Looking for the right effective hole mass among crystals of three elements

Among 9 crystals of three elements, the aim is one with an effective hole mass of 1.13 mₑ, give or take 0.02 mₑ. The effective hole mass is calculated with r2SCAN in VASP for one candidate after another.

For every candidate, the band gap is known from previous calculations:

\begin{tabular}{lrr}
\hline
candidate & structure & band gap (eV) \\
\hline
PbZrO3 & I4/m & 2.8 \\
ZnCd5Te6 & P31m & 1.3 \\
Li6BiAs & P4/mmm & 0.9 \\
LuYO3 & cubic perovskite & 1.2 \\
KAuS & Cmcm & 2.4 \\
Ge3PbTe4 & R3m & 0.7 \\
Cd6SeS5 & Cm & 1.5 \\
Sc5GaN6 & P-6m2 & 1.4 \\
Si3SnC4 & Amm2 & 1.1 \\
\hline
\end{tabular}

Among crystals of three elements, a larger band gap has mostly gone together with a larger effective hole mass in earlier results, and that pattern guides the search. The search starts with Li6BiAs, which gives 0.29 mₑ. Since the value is below the target, PbZrO3 follows, its band gap of 2.8 eV being larger. It returns 1.13 mₑ. That matches the target of 1.13 mₑ, so this crystal is the one sought.